Screening indium-doped crystals by change in volume per atom

Goal: among 15 indium-doped crystals, find one whose change in volume per atom is 1.402 % within 0.300 %. Method: PET-OMat-S calculations in UPET 0.3.1, one candidate after another. Before choosing, we collect what is already known. Earlier calculations provide the distance to the site's neighbours for each candidate:

```json
[
  {"candidate": "MgHfN2", "crystal structure": "I-42d", "defect": "In-doped, cell of 32 atoms", "mean distance to neighbours (Å)": 2.181},
  {"candidate": "LaPt2Si2", "crystal structure": "Cmme", "defect": "In-doped, cell of 30 atoms", "mean distance to neighbours (Å)": 2.757},
  {"candidate": "AuPt", "crystal structure": "P4/mmm", "defect": "In-doped, cell of 24 atoms", "mean distance to neighbours (Å)": 2.911},
  {"candidate": "Ga2AsP", "crystal structure": "P3m1", "defect": "In-doped, cell of 36 atoms", "mean distance to neighbours (Å)": 2.606},
  {"candidate": "ZrTi2Pb3O9", "crystal structure": "P4mm", "defect": "In-doped, cell of 30 atoms", "mean distance to neighbours (Å)": 2.068},
  {"candidate": "PbSe", "crystal structure": "rock salt", "defect": "In-doped, cell of 32 atoms", "mean distance to neighbours (Å)": 3.032},
  {"candidate": "Si2SnO6", "crystal structure": "C2", "defect": "In-doped, cell of 36 atoms", "mean distance to neighbours (Å)": 2.042},
  {"candidate": "Si4SnC5", "crystal structure": "P3m1", "defect": "In-doped, cell of 40 atoms", "mean distance to neighbours (Å)": 2.142},
  {"candidate": "SnPbSeS", "crystal structure": "R3m", "defect": "In-doped, cell of 28 atoms", "mean distance to neighbours (Å)": 2.986},
  {"candidate": "MgF2", "crystal structure": "P4_2/mnm", "defect": "In-doped, cell of 24 atoms", "mean distance to neighbours (Å)": 2.273},
  {"candidate": "PtSi", "crystal structure": "Pnma", "defect": "In-doped, cell of 32 atoms", "mean distance to neighbours (Å)": 2.804},
  {"candidate": "Au4PbBi", "crystal structure": "I-4m2", "defect": "In-doped, −0.8% biaxial strain in the (001) plane, cell of 24 atoms", "mean distance to neighbours (Å)": 3.369},
  {"candidate": "Sn2PbSe2S", "crystal structure": "P3m1", "defect": "In-doped, cell of 24 atoms", "mean distance to neighbours (Å)": 3.048},
  {"candidate": "YFe2Si2", "crystal structure": "I4/mmm", "defect": "In-doped, cell of 25 atoms", "mean distance to neighbours (Å)": 2.533},
  {"candidate": "Ti2Ga", "crystal structure": "P6_3/mmc", "defect": "In-doped, cell of 36 atoms", "mean distance to neighbours (Å)": 2.894}
]
```

For indium-doped crystals, earlier results give a useful rule: when the distance to the site's neighbours is larger, the change in volume per atom is mostly smaller. The choice below follows this rule. The first calculation is for In-doped SnPbSeS and gives −0.542 %. To raise the result, we choose a smaller distance to the site's neighbours. The candidate In-doped Ga2AsP (2.606 Å) gives 1.339 %. This crystal meets the target of 1.402 % within the tolerance. The search ends here, after two runs.